This entry searches for the biaxial strain in the (001) plane at which BeNi (CsCl type) has a mean nearest-neighbour distance of 2.2628 Å, within 0.0001 Å. All runs use PBE in GPAW. Runs are available only at -1.6, -0.8, 0, +0.8 and +1.6 %.

First run: −0.8 %, giving 2.2631 Å. The value is too high, and stretching a crystal usually moves its atoms apart. So −1.6 % comes next. It gives 2.2626 Å. The search ends without a match. −1.6 % and −0.8 % are neighbours, and 2.2628 Å falls between their results. Neither is close enough. Closest: −1.6 % at 2.2626 Å. Linear interpolation puts the target near −1.28 %.